This memo records a search for the share of Se replaced by S at which MgSe (zinc blende) reaches a longitudinal speed of sound of 4.803 km/s, give or take 0.090 km/s. All runs use PBEsol in VASP 6.6.1. My runs are limited to 0, 25, 50 and 100 %.

My first setting was 50 %, which gives 5.238 km/s.

This is above the target, but one run alone does not show the trend. The second run, at 25 %, gives 4.863 km/s. That is within tolerance, so I stopped there.